Finding the pressure at which TiH (P4_2/mmc) reaches a target volume per atom

For TiH (P4_2/mmc), we look for the pressure that gives a volume per atom of 9.172 Å³ within 0.030 Å³. Each run is a calculation with LDA in Quantum ESPRESSO 7.5. Calculations can be carried out only at the following settings: 0, 2.5, 5, 7.5 and 10 GPa.

A first calculation is made at 0 GPa. The result is 9.418 Å³. The value obtained so far is too high. Since pressure lowers the volume per atom, the next run uses 5 GPa, which gives 9.111 Å³. The runs at 0 GPa and 5 GPa fall on either side of the target, so we continue at 2.5 GPa and obtain 9.259 Å³. Although the target of 9.172 Å³ lies between the results for 2.5 GPa and 5 GPa, which are adjacent among the available settings, neither is close enough. Setting 5 GPa comes closest, with 9.111 Å³. Interpolating linearly, the target would be reached at about 4.0 GPa.

For reference, the following table summarises every run in the sequence in which it was performed.

| pressure (GPa) | volume per atom (Å³) |
|---|---|
| 0 | 9.418 |
| 5 | 9.111 |
| 2.5 | 9.259 |